### Reaching a chosen maximum zone-centre phonon frequency without LO shift in LiInO (P4/mmm) by adjusting the pressure

Using Quantum ESPRESSO at the PBEsol level, we search for the pressure that brings the maximum zone-centre phonon frequency without LO shift of LiInO (P4/mmm) to 382.13 cm⁻¹ within 0.80 cm⁻¹. The accessible settings are limited to 0, 2.5, 5 and 7.5 GPa.

A first calculation at 5 GPa returns 378.23 cm⁻¹.

This is too low, and one run does not indicate the direction, so a second run at 7.5 GPa follows. It gives 382.37 cm⁻¹.

Agreement with the target of 382.13 cm⁻¹ is within the tolerance, which concludes the search after two runs.

Between the runs, interpolation puts exactly 382.13 cm⁻¹ at approximately 7.36 GPa.